We seek the biaxial strain in the (111) plane at which AlN (zinc blende) has a mean nearest-neighbour distance of 1.9071 Å. A deviation of 0.0010 Å is accepted. The mean nearest-neighbour distance is calculated with vdW-DF-C09, using SIESTA 5.4.2. The choice of setting is limited. A run can be made at -2, -1, 0, +1 and +2 % only.

We begin at 0 %. The result is 1.9039 Å. So far the result is too low. It is known that stretching a crystal usually moves its atoms apart. The search therefore moves to +1 %. The value there is 1.9073 Å. The result is close enough to 1.9071 Å. The search is complete after two runs.